The question is which biaxial strain in the (0001) plane brings the mean nearest-neighbour distance of Zn3SeS2 (P3m1) to 2.3387 Å, within 0.0010 Å. Runs with Stillinger-Weber in LAMMPS 22 Jul 2025 are used to find it. Only the settings -4.5, -3, -1.5 and 0 % are accessible in the calculations.

The search begins at 0 %, which gives 2.3648 Å. The last result was too high. The correction follows from the fact that stretching a crystal usually moves its atoms apart. The next run was made at -3 %. This gave 2.3483 Å. A linear estimate puts the target at roughly -4.7 %. The nearest setting, -4.5 %, gives 2.3392 Å. The run at -4.5 % gives 2.3392 Å, which meets the target. In total, three runs were needed.

The runs described above are summarised below in chronological order.

| strain (%) | mean nearest-neighbour distance (Å) |
|---|---|
| 0 | 2.3648 |
| -3 | 2.3483 |
| -4.5 | 2.3392 |